At which biaxial strain in the (001) plane does the volume per atom of SnO (P4/nmm) reach 17.31 Å³, within 0.04 Å³? Calculations with PBE+D3(BJ) in VASP answer this. Values are available at -1.6, -0.8, 0, +0.8 and +1.6 %. Other settings have no entries.

We start at 0 %. This gives 17.49 Å³. The last value was too high. It is known that stretching a crystal usually gives it more volume. The next run therefore uses -1.6 %, and the result is 17.09 Å³. A linear estimate from the last two runs gives about -0.72 %. We run at the nearest setting, -0.8 %, and get 17.28 Å³. This is close enough to 17.31 Å³. The search is complete.